### Searching among crystals of three elements for a chosen effective electron mass

Among 9 crystals of three elements, I looked for one with an effective electron mass of 0.27 mₑ within 0.02 mₑ, calculating the effective electron mass with PW91 in GPAW for one candidate at a time. For the geometries, I used structures relaxed beforehand with a different method, PBEsol. The following table gives the previously calculated minimum direct gap for each candidate.

| candidate | minimum direct gap (eV) |
|---|---|
| Zn6Te5Se (C2) | 1.24 |
| SrTiO3 (cubic perovskite) | 2.25 |
| Na2CO3 (C2/m) | 4.20 |
| TiSi3O8 (C222) | 3.29 |
| Ge2Se3S (C2) | 1.68 |
| Li2HCl (R-3m) | 4.10 |
| Al3PN2 (Cmc2_1) | 2.60 |
| SnSiO4 (P2_1) | 3.20 |
| ZnHgS2 (P3m1) | 0.45 |

Within crystals of three elements, earlier calculations show that the effective electron mass mostly rises together with the minimum direct gap, such that a larger minimum direct gap means a larger effective electron mass. The search followed this trend.

I began with SrTiO3 and found an effective electron mass of 0.57 mₑ. With the result too high, I selected Ge2Se3S, which has a smaller minimum direct gap of 1.68 eV. It yielded 0.55 mₑ. This is too high, so I turned to a crystal with a smaller minimum direct gap: Zn6Te5Se, whose minimum direct gap is 1.24 eV. It gave 0.09 mₑ. The search did not yield a crystal with the target value of 0.27 mₑ. From the trend in my results and the rule I followed, the minimum direct gap of such a crystal should lie between 1.24 eV and 1.68 eV, but no candidate that I have not yet computed falls there. The closest was Zn6Te5Se, with 0.09 mₑ.